# Biaxial strain in the (100) plane as a control on the mean nearest-neighbour distance of Zn2CdTe3 (C222_1)

This section traces a search for the biaxial strain in the (100) plane at which the mean nearest-neighbour distance of Zn2CdTe3 (C222_1) equals 2.669 Å, within 0.001 Å, based on bond-order calculations performed in LAMMPS 22 Jul 2025. It should be kept in mind that the calculations were restricted to 0, +0.75, +1.5 and +2.25 %.

Starting at 0 %, the result is 2.650 Å. The current value is too low, and the physics offers a clear guide here: stretching a crystal usually moves its atoms apart. Following this, the search turns to +0.75 %, where the value is 2.656 Å.

Fitting a straight line to the last two results gives an estimate of about +2.37 %. The nearest available choice is +2.25 %, where the calculation returns 2.668 Å. That result is close enough to the target, so no further runs are needed. In total the search took three runs.